In this exercise we ask at which biaxial strain in the (110) plane the volume per atom of Sr2TiNbO6 (P4/mmm) reaches 12.424 Å³, within 0.030 Å³. We answer the question with PBEsol calculations in VASP. The calculations in this exercise can only be run at the following settings: -1.2, 0, +1.2 and +2.4 %.

Our first run is at +2.4 %, and it comes out at 12.869 Å³.

Our current result is too high, and we know that stretching a crystal usually gives it more volume. This tells us which side of the range to search, and the next run, with +1.2 %, gives 12.641 Å³.

If we draw a straight line through the two most recent results, it meets the target near +0.1 %. We therefore run at 0 %, the closest setting we can use, and get 12.420 Å³.

This result is within the tolerance, which completes the search.